The task: find one of 11 crystals that contain tin whose volume per atom is 25.72 Å³, within 0.40 Å³. We calculate candidates one by one with LDA in the unnamed plane-wave code. We already know the mean atomic mass for each candidate:

```json
[
  {"candidate": "SiSn3C4", "structure": "P-43m", "mean atomic mass (u)": 54},
  {"candidate": "Si12SnC3", "structure": "I-4m2", "mean atomic mass (u)": 31},
  {"candidate": "SrCaNb4Sn2O12", "structure": "I4/mmm", "mean atomic mass (u)": 46},
  {"candidate": "ZrSiGe4Sn2", "structure": "Pm", "mean atomic mass (u)": 81},
  {"candidate": "HfW2SnS8", "structure": "Pmm2", "mean atomic mass (u)": 77},
  {"candidate": "MgSnN2", "structure": "R3m", "mean atomic mass (u)": 43},
  {"candidate": "Hf2Si3Sn2C3", "structure": "R3m", "mean atomic mass (u)": 71},
  {"candidate": "BaSnO3", "structure": "cubic perovskite", "mean atomic mass (u)": 61},
  {"candidate": "SrCaTiSnO6", "structure": "Pmm2", "mean atomic mass (u)": 39},
  {"candidate": "Hf2Sn2Pb3C3", "structure": "R3m", "mean atomic mass (u)": 125},
  {"candidate": "SiGe9Sn2", "structure": "Cm", "mean atomic mass (u)": 77}
]
```

We draw on earlier results for crystals that contain tin. In these, a higher mean atomic mass mostly means a larger volume per atom. That steers the choice.

1. First we calculate Hf2Si3Sn2C3. We get 15.71 Å³.
2. We need a higher value, so we move to a higher mean atomic mass. ZrSiGe4Sn2 has 81 u and gives 25.94 Å³.

This crystal meets the target. No further calculation is needed.